Finding the pressure that gives Ni2CuSn (Amm2) a chosen density

We want the pressure at which Ni2CuSn (Amm2) has a density of 9.629 g/cm³, within 0.020 g/cm³. To find it, runs are made with CHGNet 0.3.0 in the chgnet package. A run may be requested at 0, 1.5, 3, 4.5 and 6 GPa, but not at any other setting.

We begin at 0 GPa, which gives 9.357 g/cm³.

The current value is too low. It is known that pressure raises the density, so the appropriate next step is 1.5 GPa, for which the value is 9.454 g/cm³.

A straight line through the last two runs reaches the target at about 4.2 GPa. The nearest available setting is 4.5 GPa, which gives 9.624 g/cm³.

The result falls within the tolerance, so no further runs are needed. In all, three runs were made.